This section searches 10 films with (110) faces for an ionisation energy of 4.956 eV, within 0.050 eV. Calculations are done individually with GPAW, using PBEsol+D3(BJ). Structures were taken from a prior relaxation with r2SCAN. Values of band gap for each candidate, from earlier calculations, are listed below.

| candidate | crystal structure | film | band gap (eV) |
|---|---|---|---|
| Li2SiO3(110) | Cmc2_1 | 14.0 Å | 4.4 |
| GaAs(110) | zinc blende | 10.1 Å | 0.8 |
| HgS(110) | zinc blende | 4.2 Å | 1.2 |
| InSb(110) | zinc blende | 13.8 Å | 0.5 |
| SrCaPCl(110) | P4/mmm | 12.1 Å | 0.7 |
| GaSb(110) | zinc blende | 13.0 Å | 0.5 |
| MgTe(110) | rock salt | 12.5 Å | 0.6 |
| Rb2SiF6(110) | Fm-3m | 11.9 Å | 6.7 |
| Ga2SeS(110) | Pmn2_1 | 10.4 Å | 1.4 |
| CuBr(110) | zinc blende | 4.0 Å | 1.4 |

In earlier results for films with (110) faces, band gap and ionisation energy mostly increase together. Candidates are chosen accordingly. The first candidate is HgS(110). Its ionisation energy comes out as 5.590 eV. Since the value is above the target, GaSb(110) is chosen next for its smaller band gap of 0.5 eV. It yields 4.399 eV. Fitting a straight line to the last two points, the target corresponds to a band gap near 0.8 eV. GaAs(110), at 0.8 eV, is the nearest candidate left and yields 4.895 eV. Search status: closed, no match. Expected band gap of the wanted crystal: 0.8 eV to 1.2 eV, as inferred from the completed runs and the search rule. Untried candidates in this interval: none. Closest result: GaAs(110), with 4.895 eV.